What share of Sn replaced by Ge brings the mean nearest-neighbour distance of Sn3N4 (I-43d) to 1.8495 Å, within 0.0030 Å? This was settled by calculations with PBEsol, using Quantum ESPRESSO 7.5. The settings at which runs are possible are limited to 0, 33.3, 66.7, 83.3 and 100 %.

The first run, at 0 %, gave 2.0583 Å. Since the first run already used an extreme setting and its value came out too high, the search could only continue in one direction. The next run was made at 33.3 %, which gave 1.9258 Å. A linear estimate from the last two runs puts the target at about 52 %, so the nearest setting available, 66.7 %, was used next. It gave 1.8819 Å. This moved toward the target but not far enough, and the next run was made further on, at 83.3 %. It gave 1.8563 Å. Going further in the same direction, a run at 100 % was made, giving 1.8489 Å. This lies within the tolerance, and the search was stopped after five runs.